This search aimed to find the pressure that brings the lattice parameter a of GaCuO2 (P3m1) to 3.24 Å, within 0.01 Å. All runs used PBE in Quantum ESPRESSO 7.5. The possible settings were 0, 2, 4 and 6 GPa, and runs were restricted to these.

A first run was made at 2 GPa and gave 3.21 Å. Because pressure usually shortens the lattice parameters and the last result was too low, the next setting followed directly: 0 GPa. Its run gave 3.24 Å. With that, the target was met and the search was closed.